Adjusting the maximum zone-centre phonon frequency without LO shift of BiSbTe2Se (R3m) by varying the pressure

The task is to find the pressure at which BiSbTe2Se (R3m) has a maximum zone-centre phonon frequency without LO shift of 170.82 cm⁻¹, allowing a deviation of 0.80 cm⁻¹. To do so, we perform calculations with PBE+D3(BJ) in VASP 6.6.1. Only the settings 0, 1.5, 3 and 6 GPa are available for the calculations.

To begin with, we try 6 GPa, and the result is 185.26 cm⁻¹. Since the first run sat at the edge of the available settings and its value was too high, the remaining settings all lie on one side. Of these, 1.5 GPa is tried next and gives 173.83 cm⁻¹. If we draw a straight line through the last two runs, it meets the target at roughly 0.3 GPa. We therefore take the nearest available setting, 0 GPa, and obtain 170.26 cm⁻¹. Since this value is close enough to the target of 170.82 cm⁻¹, the search is complete. It took three runs.